Which of the crystals of three elements comes closest to the wanted maximum zone-centre phonon frequency without LO shift

Which of 10 crystals of three elements has a maximum zone-centre phonon frequency without LO shift of 540.34 cm⁻¹, within 10.00 cm⁻¹? To find out, we calculate the maximum zone-centre phonon frequency without LO shift for one candidate after another with MACE-MPA-0 in MACE.

For each candidate, the volume per atom is known from earlier work, and the table below summarises it.

<table>
<tr><th>candidate</th><th>structure</th><th>volume per atom (Å³)</th></tr>
<tr><td>Ti5C2N3</td><td>Immm</td><td>9.789</td></tr>
<tr><td>ZrTi3Si4</td><td>Pmm2</td><td>15.624</td></tr>
<tr><td>In2Si3O9</td><td>P6_3/mcm</td><td>12.822</td></tr>
<tr><td>Fe9PtSn2</td><td>Cmmm</td><td>13.682</td></tr>
<tr><td>TiNbO4</td><td>Pc</td><td>10.324</td></tr>
<tr><td>Zr2SiN4</td><td>Imma</td><td>11.993</td></tr>
<tr><td>Ti2VC3</td><td>I4/mmm</td><td>9.781</td></tr>
<tr><td>TaMo3N4</td><td>P-3m1</td><td>10.204</td></tr>
<tr><td>Ti3NbCo8</td><td>R3m</td><td>12.576</td></tr>
<tr><td>Ir6Si2Ge</td><td>P-62m</td><td>14.359</td></tr>
</table>

The choice is guided by a pattern seen in earlier results for crystals of three elements: a larger volume per atom mostly comes with a lower maximum zone-centre phonon frequency without LO shift.

For Ti5C2N3, the first candidate, the calculation yields 624.51 cm⁻¹. That is too high, so a crystal with a larger volume per atom is next: TaMo3N4, whose volume per atom is 10.204 Å³. It gives 588.63 cm⁻¹. From a straight line through the previous two points, the target should correspond to a volume per atom near 10.763 Å³. TiNbO4, with 10.324 Å³, is the closest candidate left and comes out at 539.60 cm⁻¹. This crystal meets the tolerance, and the search closes after three runs.